At what strain along [010] under uniaxial stress does the mean nearest-neighbour distance of Hf2TiVO8 (P2) reach 1.9258 Å, to within 0.0008 Å? We answer this with calculations using PBEsol in VASP. Calculations are possible at -2.4, -1.2, 0, +1.2 and +2.4 %, but not at any setting in between.

A first run at 0 % yields 1.9332 Å. At this stage the value is too high. We know that stretching a crystal usually moves its atoms apart, so we move to -2.4 % and obtain 1.9261 Å. As this falls within the tolerance, we stop the search, having made two runs in total.